This entry searches 9 crystals that contain vanadium for one with a mean nearest-neighbour distance of 2.13 Å, within 0.02 Å. Candidates are calculated one by one with PBE in CP2K 2026.2. For every candidate, the mean atomic mass is already known. It is listed below.

| candidate | structure | mean atomic mass (u) |
|---|---|---|
| VW2Si6 | C2/m | 65 |
| Ta2VSi6 | Fmmm | 65 |
| Hf3VCN3 | Amm2 | 80 |
| TaVSi2 | Pmmm | 72 |
| NaVO2 | C2/m | 26 |
| V2WGe6 | C222 | 80 |
| ZrV2SnH2 | Pmm2 | 52 |
| ZrVSiN | R3m | 46 |
| VPbO3 | cubic perovskite | 61 |

In earlier data on crystals that contain vanadium, candidates whose mean atomic mass is higher mostly also have a mean nearest-neighbour distance that is larger. The next pick relies on this.

Run 1 is V2WGe6. Its mean nearest-neighbour distance comes out as 2.62 Å. Above the target. A lower mean atomic mass is needed, so ZrVSiN comes next, with 46 u. Its result is 2.24 Å. Too high, so the search moves to a lower mean atomic mass. NaVO2 has 26 u and gives 2.13 Å. This is the crystal searched for. The search ends.